Finding the pressure that gives Y2CdS4 (spinel) the wanted lattice parameter a

At which pressure does the lattice parameter a of Y2CdS4 (spinel) reach 11.2346 Å, within 0.0050 Å? I ran r2SCAN calculations in the unnamed plane-wave code to find out. Calculations were possible at 0, 0.5, 1 and 1.5 GPa, and at no other settings.

First run at 0 GPa: 11.2491 Å.

Pressure usually shortens the lattice parameters. Given that the value is too high, 0.5 GPa is the sensible next setting, and it gives 11.2225 Å. This search ends without a match. The target, 11.2346 Å, falls between the results for the neighbouring settings 0 GPa and 0.5 GPa, and neither is close enough. 0.5 GPa comes nearest, with 11.2225 Å. A linear estimate puts the target at roughly 0.27 GPa.